Which biaxial strain in the (0001) plane gives ScSbTeSe2 (R3m) the wanted density

I looked for the biaxial strain in the (0001) plane that brings the density of ScSbTeSe2 (R3m) to 5.64 g/cm³, within 0.01 g/cm³, using PBE+D3(BJ) in VASP 6.6.1 and trying one setting after another. I should add that I can only run the calculations at -0.8, 0, +0.8 and +1.6 % and at nothing in between.

To begin with I tried 0 %, which gave 5.70 g/cm³.

Since the value was too high and stretching a crystal usually lowers its density, the sensible next step was +0.8 %. It gave 5.64 g/cm³.

Since this lies within the tolerance, the search was complete after two runs.